Among 12 crystals of space group Fmmm, the aim is a degree of spin polarisation near the Fermi level of 43 % (tolerance 2 %). Candidates are calculated one by one using PBEsol in FLEUR. The table lists each candidate with its known mean atomic mass.

| candidate | mean atomic mass (u) |
|---|---|
| CoNiB | 42.8 |
| Fe4Co | 56.5 |
| Co7Pd | 64.9 |
| VFe4 | 54.9 |
| Fe2Co3Pd3 | 76.0 |
| Fe2Co3Ni3 | 58.1 |
| Fe2Co3Pt3 | 109.2 |
| MnFe4 | 55.7 |
| Co7Ir | 75.6 |
| Fe2Co | 56.9 |
| Co7Rh | 64.4 |
| Fe3Co2 | 57.1 |

Prior data on crystals of space group Fmmm link a higher mean atomic mass with a higher degree of spin polarisation near the Fermi level in most cases. This relation directs the search.

The first candidate is CoNiB, with a degree of spin polarisation near the Fermi level of 17 %. Since the value lies below the target, we choose Co7Rh, a crystal with a higher mean atomic mass (64.4 u). It returns 61 %. A linear estimate from the last two results places the target near a mean atomic mass of 55.6 u. The closest remaining candidate, MnFe4 at 55.7 u, yields 44 %. No further candidates need to be examined, since this crystal meets the tolerance.